Calculations with PBEsol, done in Quantum ESPRESSO 7.5, are used to find the biaxial strain in the (001) plane at which the mean nearest-neighbour distance of InCuAgSn (Pm) comes to 2.7074 Å, within a tolerance of 0.0020 Å. For reference, the available settings are -2.4, -1.2, 0, +1.2 and +2.4 %, and no others.

The first run, at 0 %, gives 2.6971 Å. A value that is too low calls for a change of setting, and stretching a crystal usually moves its atoms apart. The next choice is +2.4 %, with a result of 2.7216 Å. A linear estimate from the last two runs puts the target near +1.0 %. The closest setting that can be used is +1.2 %, and it gives 2.7082 Å. That is close enough to the target of 2.7074 Å, and the search stops here.